## Selecting one of the crystals that contain aluminium by Young's modulus

Which of 12 crystals that contain aluminium has a Young's modulus of 94.1 GPa, within 10.0 GPa? I calculated the Young's modulus with RPBE in VASP 6.6.1, one candidate at a time. For each candidate, the volume per atom is already known from earlier calculations. I collect these values in the following table.

| candidate | structure | volume per atom (Å³) |
|---|---|---|
| AlN | rock salt | 8.562 |
| Ba2TaAlO6 | Fm-3m | 13.390 |
| Al2RhIr | P4/mmm | 13.835 |
| Al3As2P | I-4m2 | 23.065 |
| Ga3AlAs4 | P-43m | 24.365 |
| Al4AsP3 | P-43m | 21.897 |
| AlRu | CsCl type | 13.762 |
| Sc3AlN4 | Pm-3m | 11.146 |
| AlP | zinc blende | 21.234 |
| ScAlN2 | P4/mmm | 10.401 |
| ScAl3N4 | Pm-3m | 9.552 |
| AlCo | CsCl type | 11.848 |

For crystals that contain aluminium, earlier results indicate that a larger volume per atom mostly goes with a smaller value of Young's modulus, and I chose the candidates with this in mind.

1. My first calculation was for Ba2TaAlO6. The result is 212.0 GPa.
2. That is too high, so I turned next to a crystal with a larger volume per atom: AlP, whose volume per atom is 21.234 Å³. It gives 118.1 GPa.
3. A straight line through the last two results puts the target at a volume per atom of about 23.239 Å³. Of the remaining candidates, Al3As2P comes nearest, at 23.065 Å³. It gives 104.7 GPa.
4. Since the result is too high, the next candidate has a larger volume per atom. I chose Ga3AlAs4 (24.365 Å³), which gives 96.0 GPa.

This is the crystal sought, with a value that matches 94.1 GPa within the tolerance.